The question here is which of 8 crystals of space group P4/mmm that contain iridium has a density of 11.061 g/cm³, within 0.200 g/cm³. The density is calculated one candidate at a time with PBEsol in GPAW 26.7.0.

For all candidates, the mean atomic mass is known in advance. The values are as follows.

```
candidate,mean atomic mass (u)
Cu7Ir,79.6
TiIrRu2,110.6
Co2IrSi3,65.7
AlFe2Ir,82.7
TaCo2Ir,122.8
NbIr,142.6
CoIr,125.6
TaCuIr2,157.2
```

The choice of candidates is guided by earlier results for crystals of space group P4/mmm that contain iridium, in which a higher mean atomic mass mostly came with a higher density.

We start with Co2IrSi3, which gives 9.599 g/cm³.

The result lies below the target. We therefore move to a higher mean atomic mass and calculate Cu7Ir (79.6 u), which yields 11.166 g/cm³.

This crystal therefore meets the requirement, which completes the search.